This search seeks the biaxial strain in the (001) plane for which BN (zinc blende) has a mean nearest-neighbour distance of 1.563 Å, with a tolerance of 0.002 Å. Each run is a PBEsol calculation performed in VASP. Within this study, a crystal can be evaluated at -1.5, 0, +1.5 and +3 % only.

The first run, at −1.5 %, gives 1.550 Å. So far the value is too low. It is known that stretching a crystal usually moves its atoms apart. The search therefore moves to 0 %, and the result is 1.562 Å. The run at 0 % gives 1.562 Å, which lies within the tolerance. The search thus ends after two runs.